Target: a maximum zone-centre phonon frequency without LO shift of 946.97 cm⁻¹, within 10.00 cm⁻¹. The candidates are 12 crystals of space group Cmmm. We run rigid-ion Morse calculations in LAMMPS, one crystal after another. For each candidate, the volume per atom is known from earlier calculations. The table lists these values.

```
candidate,volume per atom (Å³)
GeSn3O8,11.28
SiGeO4,8.87
TiSiO4,9.37
SiSn3O8,10.99
Zr2TiSiO8,11.05
Ti2Sn3O10,11.35
Ba2SrSn3O9,13.85
BaSr2Ti3O9,12.32
Si3GeO8,8.61
TiGeO4,9.92
Ba4SrZr5O15,14.70
ZrSnO4,12.38
```

We pick candidates using earlier results for crystals of space group Cmmm. In that group, a larger volume per atom mostly means a lower maximum zone-centre phonon frequency without LO shift.

First up is ZrSnO4, with a maximum zone-centre phonon frequency without LO shift of 895.15 cm⁻¹.

Too low. We move to a smaller volume per atom and try GeSn3O8 (11.28 Å³). The result is 890.24 cm⁻¹.

The result for GeSn3O8 moved away from the target, against the rule of thumb. So the volume per atom is not all that matters. Since the value is too low, we look for a smaller volume per atom. TiGeO4 has 9.92 Å³. It gives 928.58 cm⁻¹.

The last two results suggest, by a straight line, a volume per atom of about 9.27 Å³. Among those left, TiSiO4 is nearest with 9.37 Å³. It yields 953.17 cm⁻¹.

This crystal meets the target of 946.97 cm⁻¹ within the tolerance. We stop here, after four runs.